Finding a target band gap on the k-point mesh among crystals of four elements

We look among 12 crystals of four elements for one with a band gap on the k-point mesh of 1.79 eV, within 0.10 eV. The band gap on the k-point mesh is calculated with PBE+U in VASP 6.6.1, one candidate after another. Gaps under 0.1 eV are given as zero.

The following table gives the formation energy for each candidate. All values come from earlier calculations.

```
candidate,formation energy (eV/atom)
Hf2V2Pb4O13 (Imm2),-2.51
Sr2VCu2O5 (Immm),-2.03
Mn4Ni3PbO12 (R-3),-1.53
VCdGeO5 (C2/c),-2.09
Ni2Sn2PbO8 (R-3m),-1.21
Nd2MnGaO6 (P2_1/c),-3.00
Ca2LaVO6 (P2_1/c),-3.13
MnWBi3O9 (P2_1),-1.90
NaZr2MnF11 (C2/m),-3.79
Cs2RbVF6 (P-1),-3.18
Ca2CoAs2O8 (C2/m),-2.29
RbCrSi3O8 (P-1),-2.93
```

The search is guided by a trend seen in earlier results for crystals of four elements, namely that those with a higher formation energy mostly have a smaller band gap on the k-point mesh.

The search opens with RbCrSi3O8, which gives 2.33 eV.

To bring the value down, the next candidate is Hf2V2Pb4O13, with a higher formation energy, namely -2.51 eV/atom. Its result is 1.79 eV.

This crystal therefore meets the target of 1.79 eV within the tolerance, and the search ends after two runs.